For Ir5B4 (P6_3/mmc), the task is to tune the biaxial strain in the (0001) plane until the volume per atom is 11.163 Å³, within 0.009 Å³. Each setting is calculated with PET-OMAD-S in UPET 0.3.1. Only the settings 0, +1, +2 and +3 % are available for runs.

Our first calculation was done at 0 %. It gives 10.971 Å³.

Our current value was too low. Physics helps here: stretching a crystal usually gives it more volume. That fixes the side of the next setting, +2 %, and the run there gave 11.098 Å³.

A linear estimate from the two most recent runs gives about +3.0 %. The nearest available setting is +3 %, which yields 11.160 Å³.

That result falls inside the tolerance, and the search ends after three runs.